At which strain along [001] under uniaxial stress would the Fermi velocity of ZnNi (CsCl type) come to 5.5 ×10⁵ m/s, within 0.1 ×10⁵ m/s? We answered this with PBEsol runs in GPAW. Only the settings -3.6, -2.4, -1.2 and 0 % were accessible to the calculations.

The search began at 0 %, with a result of 4.8 ×10⁵ m/s. With the first run at one end of the range and its value too low, the remaining settings all lay on one side. We ran -2.4 % next and obtained 5.1 ×10⁵ m/s. The direction was right but the step too small, so we tried -3.6 %. This gave 5.5 ×10⁵ m/s. It was within the tolerance, so the search stopped there.

The runs are listed below in the order in which they were done.

```
strain (%)  mean Fermi velocity (×10⁵ m/s)
0                                      4.8
-2.4                                   5.1
-3.6                                   5.5
```